Among 16 crystals that contain sulfur, we look for one whose density equals 1.9 g/cm³, within 0.2 g/cm³, calculating one candidate after another with LDA in ABINIT. For all candidates, the mean atomic mass is available beforehand, as listed below.

```
candidate             mean atomic mass (u)
AgS (zinc blende)                     70.0
Zn2HgS3 (P3m1)                        71.3
ZrTiPb2S2O4 (I4mm)                    68.2
SrCaS2 (R-3m)                         48.0
Ga2CdS4 (I-4)                         54.3
Cd2HgTeS2 (P3m1)                     102.9
LiAgS (half-Heusler)                  49.0
Ba4SO3 (Pm-3m)                        78.7
MgPb2SeS2 (P-3m1)                     97.0
PbS (rock salt)                      119.6
GeS (rock salt)                       52.3
CaS (rock salt)                       36.1
Ba2SO (P4/mmm)                        80.7
Mg3ZnS4 (P3m1)                        33.3
Pb3TeSeS (P3m1)                      143.4
Na2S (antifluorite)                   26.0
```

The search draws on earlier results for crystals that contain sulfur, which show that a higher mean atomic mass mostly comes with a higher density. The first candidate is AgS, with a density of 5.5 g/cm³. Since the value is too high, the next choice is Mg3ZnS4, with a lower mean atomic mass of 33.3 u. The calculation returns 2.6 g/cm³. The result lies above the target. We move to a lower mean atomic mass and take Na2S (26.0 u), which yields 2.0 g/cm³. That identifies the crystal in question, which ends the search after three runs.